**Al2GaP3 (P3m1): setting the mean nearest-neighbour distance by strain along [0001] under uniaxial stress**

Goal: find the strain along [0001] under uniaxial stress at which Al2GaP3 (P3m1) has a mean nearest-neighbour distance of 2.3810 Å within 0.0010 Å, using MACE-MPA-0 calculations in MACE. At settings other than -1.6, -0.8, 0, +0.8 and +1.6 %, no runs can be done.

First run: 0 %, giving 2.3780 Å.

It is known that stretching a crystal usually moves its atoms apart. With the current value too low, that points to +0.8 %, and the run there gives 2.3815 Å.

The target of 2.3810 Å is met within the tolerance, and the search is complete after two runs.

Between the runs, an interpolation places exactly 2.3810 Å at about +0.686 %.